# Which of the crystals that contain cobalt meets a target density of states near the Fermi level?

From a pool of 11 crystals that contain cobalt, one candidate at a time is calculated with r2SCAN in the unnamed code, with the goal of finding a density of states near the Fermi level of 0.973 states/eV per atom to within 0.030 states/eV per atom. The crystal structures had previously been relaxed with PBE. The candidates and their known values of the mean atomic mass are given in the following table.

| candidate | structure | mean atomic mass (u) |
|---|---|---|
| Co2NiSi6 | I4/mmm | 38.3 |
| Al6Co | C2/m | 31.5 |
| CoNiPdPt | Pmmm | 104.8 |
| Co3Cu5 | P-6m2 | 61.8 |
| Fe4CoNi | Amm2 | 56.8 |
| FeCoPd2 | Pmmm | 81.9 |
| Al2CoNi | P4/mmm | 42.9 |
| CoNiGe2 | Pmm2 | 65.7 |
| FeCo3B2 | Fmm2 | 42.4 |
| Co2NiRu3 | P4/mmm | 80.0 |
| Al4CoCu2Ir | Cmm2 | 60.8 |

The choice of candidates is guided by the observation, from earlier results for crystals that contain cobalt, that a higher mean atomic mass tends to coincide with a higher density of states near the Fermi level.

1. For the first candidate, Al6Co, the calculated density of states near the Fermi level is 0.417 states/eV per atom.
2. Since the result lies below the target, the next candidate should have a higher mean atomic mass. The choice is CoNiGe2 (65.7 u), giving 0.325 states/eV per atom.
3. Contrary to expectation, CoNiGe2 takes the result further from the target. The mean atomic mass is thus not all that matters, and the search proceeds. With the value too low, a higher mean atomic mass is sought, and CoNiPdPt (104.8 u) is selected. It returns 0.952 states/eV per atom.

Agreement with 0.973 states/eV per atom is achieved within the tolerance, identifying this crystal as the one sought.